Among 14 crystals of space group R3m, one is to be found whose maximum atomic spin moment equals 3.2 μB within a tolerance of 0.2 μB. The candidates are calculated one after another, with PBEsol in SIESTA. Earlier calculations provide the volume per atom for every candidate, as given in the following table.

\begin{tabular}{lr}
\hline
candidate & volume per atom (Å³) \\
\hline
MnZnTe2 & 29.69 \\
AlFeAs2O6 & 12.02 \\
Hf2Ti2N3 & 11.79 \\
CoNi4AgSn2 & 13.59 \\
AlFeAs2S6 & 20.71 \\
CrAgTe2 & 25.46 \\
CoCu2Ag3Sn2 & 16.24 \\
MnCdSe2 & 26.56 \\
AlWMo3S8 & 17.39 \\
MnCdS2 & 22.99 \\
MgMnTe2 & 32.29 \\
CrAgS2 & 17.57 \\
HfVSiC & 13.34 \\
MnCdTe2 & 32.43 \\
\hline
\end{tabular}

For crystals of space group R3m, earlier results indicate that the maximum atomic spin moment is mostly larger where the volume per atom is larger. This trend is used in choosing the next candidate.

HfVSiC is calculated first. The result is 0.4 μB. This is too low, so a crystal with a larger volume per atom is taken next: CrAgTe2, whose volume per atom is 25.46 Å³. It gives 3.1 μB. The crystal sought has thus been found, after two runs.